For SrZn2N2 (P2/m), which strain along [100] under uniaxial stress gives a transverse strain of -0.40 %, within 0.05 %? I find out by running r2SCAN calculations in VASP 6.6.1. You can choose among -1.6, -0.8, +0.8 and +1.6 %, since these are the settings at which runs can be done.

Starting at +0.8 %, I obtain -0.22 %. With the value too high, I look at what we know: a crystal that is stretched in one direction usually shrinks across it. This points me to +1.6 %, and that run gives -0.43 %.

This meets the target of -0.40 % within the tolerance, and the search stops. An interpolation between the runs gives about +1.486 % for exactly -0.40 %.